Screening films with (001) faces by their electron affinity

The target is an electron affinity of 1.8 eV, with a tolerance of 0.2 eV. There are 10 films with (001) faces to choose from. We calculate them one at a time, with PBE in CP2K. Before these calculations, the structures were relaxed. The method used for that step was PBEsol. Before we start, let us look at what is known. Earlier calculations provide the band gap of each candidate. The table lists them.

| candidate | crystal structure | film | band gap (eV) |
|---|---|---|---|
| CaF2(001) | Pnma | 3.5 Å | 7.513 |
| ZrTiO4(001) | I4_1/a | 7.8 Å | 3.093 |
| YNbO4(001) | P2_1 | 10.6 Å | 2.606 |
| Sc2TaNbO8(001) | Immm | 3.4 Å | 2.164 |
| HfO2(001) | rutile | 4.8 Å | 2.678 |
| CaMgO4(001) | P2_1/c | 10.3 Å | 3.208 |
| YGaO3(001) | C2/m | 18.1 Å | 1.721 |
| BaSrSnO4(001) | – | 13 Å, Sr at the surface | 2.496 |
| BiVO4(001) | I4_1/a | 8.7 Å | 1.874 |
| LaLuO3(001) | Pnma | 11.6 Å | 2.995 |

Earlier results for films with (001) faces show a trend. Those with a larger band gap mostly have a smaller electron affinity. We use this to guide our choice.

Our first choice is YGaO3(001). For it we obtain 5.0 eV. The result is above what we want. We turn to CaMgO4(001), which has a larger band gap of 3.208 eV. Its calculation gives 1.2 eV. A linear estimate from the last two results places the target near a band gap of 2.973 eV. The closest remaining candidate is LaLuO3(001), at 2.995 eV, giving 1.8 eV. This crystal fits. The search is over.